This part of the data set asks at which biaxial strain in the (0001) plane the density of AlGaIn2O6 (P-6m2) reaches 5.962 g/cm³, within 0.010 g/cm³. The answer comes from calculations with MACE-MPA-0 in MACE. Calculations exist at -1, 0, +1 and +2 %. Settings in between were not run.

A first run is made at 0 %. It gives 6.031 g/cm³. Because stretching a crystal usually lowers its density, a value that is too high tells us which side to search next. The next setting is +1 %, with a result of 5.963 g/cm³. Since this falls within the tolerance, the search is complete.